We search 12 crystals of three elements for an effective hole mass of 0.848 mₑ within 0.070 mₑ, calculating each candidate separately with PBEsol in SIESTA. All structures use geometries that HSE06 relaxed beforehand. Earlier calculations give the minimum direct gap of each candidate, listed below.

| candidate | minimum direct gap (eV) |
|---|---|
| MgZnSe2 (I-42d) | 1.996 |
| Ba3SnO4 (Amm2) | 2.356 |
| Sr3Al2O6 (I4/mmm) | 2.139 |
| YVO4 (I4_1/amd) | 2.960 |
| Sr2MgSb2 (Cmc2_1) | 1.173 |
| Mg6Se5S (C2/m) | 2.015 |
| LuNbO4 (I4_1/a) | 3.821 |
| HfCu2Se3 (C2/m) | 0.716 |
| SrSiO3 (cubic perovskite) | 3.588 |
| NbBiO4 (P2/c) | 2.168 |
| GaCuTe2 (I-42d) | 0.340 |
| VAg3Te4 (P-43m) | 0.497 |

In earlier results, crystals of three elements whose minimum direct gap is larger mostly show an effective hole mass that is larger. The choice of candidates relies on this. First, we calculate HfCu2Se3 and obtain 0.474 mₑ. Too low, so we choose Sr2MgSb2, whose minimum direct gap is larger at 1.173 eV. Its result is 0.460 mₑ. With Sr2MgSb2, the value moves away from the target, which shows that the minimum direct gap is not the only factor at work. Since the value is too low, we move to a larger minimum direct gap and calculate MgZnSe2 (1.996 eV), which yields 0.357 mₑ. Against the rule of thumb, MgZnSe2 lands further from the target. The minimum direct gap alone does not decide the outcome. To raise the value, the next candidate is NbBiO4, with a larger minimum direct gap of 2.168 eV. It gives 0.839 mₑ. The result falls within the tolerance of the target, so this crystal is the one sought, found after four runs.